This search varies the biaxial strain in its plane for NbSe2 (single layer). The target film height is 3.352 Å, within 0.005 Å. Each run is a calculation with PBE in CP2K. The choice of setting is limited to 0, +1.2, +2.4 and +3.6 %.

The first run, at 0 %, gives 3.368 Å. Run 1 was at an end of the available range. The value was too high. The search continues on the one remaining side. Setting +2.4 % gives 3.314 Å. Drawing a straight line through the last two results points to about +0.7 %. The next run is at +1.2 %, the nearest possible. It gives 3.341 Å. No setting meets the tolerance. The neighbouring settings 0 % and +1.2 % give results on either side of 3.352 Å. Neither is close enough. The closest is +1.2 %, with 3.341 Å. A straight line between the two results reaches 3.352 Å at about +0.7 %.